For CdAs2 (I4_122), we search for the biaxial strain in the (001) plane that brings the volume per atom to 23.36 Å³, allowing a deviation of 0.05 Å³. All runs use LDA in CP2K 2026.2. Only the following settings are available for runs: -3, -2, -1 and 0 %.

A first calculation at 0 % yields 24.07 Å³. At this stage the value is too high. Physics helps with the next step: stretching a crystal usually gives it more volume. We therefore choose −2 %, which gives 23.51 Å³. Drawing a straight line through the last two results, we expect the target near −2.5 %. We run at −3 %, the closest setting available, and obtain 23.26 Å³. We are left with two neighbouring settings, −3 % and −2 %, whose results bracket the target of 23.36 Å³ without either falling within the tolerance. The closer result belongs to −3 %: 23.26 Å³. A straight line through both results meets the target at about −2.6 %.

It helps to see all the runs together. The table gives them in the order in which they were done.

| strain (%) | volume per atom (Å³) |
|---|---|
| 0 | 24.07 |
| −2 | 23.51 |
| −3 | 23.26 |